**Finding the biaxial strain in its plane that sets the mean nearest-neighbour distance of NbMoSeS3 (single layer)**

Target: a mean nearest-neighbour distance of 2.444 Å for NbMoSeS3 (single layer), within 0.001 Å. Setting: biaxial strain in its plane. Method: GFN1-xTB in tblite. Calculations are available only at -1, -0.5, 0, +0.5 and +1 %.

At 0 %, the result is 2.446 Å. Because stretching a crystal usually moves its atoms apart, a result that is too high points to -0.5 %. That setting gives 2.443 Å. It matches the target of 2.444 Å within the tolerance. No further runs are needed. Interpolated, the setting for exactly 2.444 Å is about -0.333 %.